Using the unnamed code with PBEsol, we search for the thickness of a film with (110) faces that brings the mean nearest-neighbour distance of AlP (zinc blende) to 2.344 Å within 0.002 Å. Calculations are available only at 3.9, 7.7, 11.6 and 15.5 Å.

Starting from 15.5 Å, the calculation gives 2.349 Å. The first run used a setting at one end of the available range and gave a value above the target, so only settings on one side remain. The next run, at 11.6 Å, gives 2.343 Å. No further adjustment is required, as this result meets the tolerance.